A formation energy of -0.290 eV/atom, within 0.040 eV/atom, is looked for among 9 crystals that contain aluminium. Candidates are calculated singly with r2SCAN in VASP. The mean nearest-neighbour distance of each candidate, known from earlier calculations, is listed in the table below.

| candidate | mean nearest-neighbour distance (Å) |
|---|---|
| Al2AsP (Pm) | 2.392 |
| AlB5O (C2/m) | 1.646 |
| AlCoGe (Imma) | 2.398 |
| Nb2AlCu (Pmmm) | 2.743 |
| YAl2Ga3N6 (P-4m2) | 1.959 |
| AlGaIn4Sb6 (Pm) | 2.741 |
| ScAl2Ag3O6 (C2/m) | 1.983 |
| Al2CuAuSe4 (I-4) | 2.430 |
| Al2In2SbAs2P (Pm) | 2.492 |

The candidates were chosen with the help of a trend seen in earlier results for crystals that contain aluminium: where the mean nearest-neighbour distance is larger, the formation energy is mostly higher as well.

1. First, YAl2Ga3N6 is tried, giving -1.078 eV/atom.
2. Since the value is too low, a larger mean nearest-neighbour distance is looked for. Al2CuAuSe4 (2.430 Å) is chosen and gives -0.662 eV/atom.
3. With the result below the target, AlGaIn4Sb6 is calculated next, as its mean nearest-neighbour distance of 2.741 Å is larger. This yields -0.232 eV/atom.
4. Too high a value is found, so the search moves to a smaller mean nearest-neighbour distance. For Al2In2SbAs2P, with 2.492 Å, -0.422 eV/atom is obtained.

Search outcome: no match. According to the guiding rule and the values computed so far, the wanted crystal should have a mean nearest-neighbour distance in the range 2.492 Å to 2.741 Å. No candidate left untested falls within this range. The closest value, -0.232 eV/atom, was given by AlGaIn4Sb6.